The aim here is to find the biaxial strain in the (001) plane at which Sr2HfTiO6 (I4/m) has a mean nearest-neighbour distance of 2.0985 Å, to within 0.0020 Å. The runs were done with PBEsol in VASP 6.6.1. Calculations are available only at the following settings: -3, -1.5, 0, +1.5 and +3 %.

A first calculation at −3 % yields 2.0699 Å. The value so far is too low. Since stretching a crystal usually moves its atoms apart, the next setting to try is 0 %, which gives 2.0976 Å. At 0 % the result is 2.0976 Å, close enough to 2.0985 Å. The search took two runs.